For VGa (Cmcm), find the biaxial strain in the (001) plane at which the density comes to 7.312 g/cm³ within 0.010 g/cm³. Each run is a calculation with r2SCAN in the unnamed code. Runs can be done only at -1.5, -0.75, 0, +0.75 and +1.5 %.

The first run, at 0 %, gives 7.200 g/cm³. So far the result is too low, and stretching a crystal usually lowers its density. This points to −1.5 % as the next setting. It gives 7.311 g/cm³. This is within the tolerance, so the search ends here.